This search looks for the biaxial strain in the (0001) plane that brings the volume per atom of BeTe (wurtzite) to 21.710 Å³ (tolerance 0.040 Å³). Calculations use PBEsol in the unnamed plane-wave code. The available settings are limited to -2.25, -1.5, -0.75 and 0 %, and the answer must be sought among these.

First run at 0 %: 21.996 Å³. The value so far is too high. Since stretching a crystal usually gives it more volume, the next run uses -0.75 %, which gives 21.723 Å³. That is within the tolerance, so the search stops here after two runs.